For CsKHfF6 (P3m1), we look for the biaxial strain in the (0001) plane that brings the minimum direct gap to 7.102 eV, within 0.010 eV. The runs are done with PBEsol in Quantum ESPRESSO. Runs can only be done at -2.4, -1.2, 0, +1.2 and +2.4 %. Nothing in between is available.

The search begins at −1.2 %, with a result of 7.346 eV. Too high so far, and one run alone gives no direction. At +1.2 %, the second run yields 7.207 eV. A straight line through the last two runs reaches the target at about +3.0 %. The nearest available setting is +2.4 %, which gives 7.107 eV. The target of 7.102 eV is met within the tolerance, and the search finishes after three runs.